## Searching point defects in crystals that contain titanium for a target change in volume per atom

Among 9 point defects in crystals that contain titanium, we look for one with a change in volume per atom of 8.3 % within 0.3 %. PBE calculations in ABINIT handle one candidate after the other.

The following table lists the distance to the site's neighbours for each candidate, taken from earlier calculations.

| candidate | crystal structure | defect | mean distance to neighbours (Å) |
|---|---|---|---|
| Ba2ZrTiO6 | Fm-3m | 16.7% N | 2.125 |
| HfTi2CN2 | P3m1 | 25% Nb, +1% biaxial strain in the (0001) plane | 2.226 |
| PbTiO3 | P4mm | 25% Al | 1.806 |
| Ti2CN | R-3m | 25% O | 2.200 |
| TiSi5C6 | P3m1 | 20% P | 1.872 |
| TiSiO4 | Pmn2_1 | 12.5% As | 2.523 |
| LiTi2Ag | P4mm | 25% Hf | 3.014 |
| ZrTiVN3 | P-3m1 | 16.7% S | 2.655 |
| TiC | rock salt | Zr-doped, cell of 32 atoms | 2.239 |

In earlier results, point defects in crystals that contain titanium whose distance to the site's neighbours is larger mostly show a change in volume per atom that is larger. The choice of candidates relies on this. First, we calculate Ti2CN with 25% O and obtain 0.4 %. Since the value is too low, we move to a larger distance to the site's neighbours and calculate ZrTiVN3 with 16.7% S (2.655 Å), which yields 8.5 %. The result falls within the tolerance of the target, so this crystal is the one sought, found after two runs.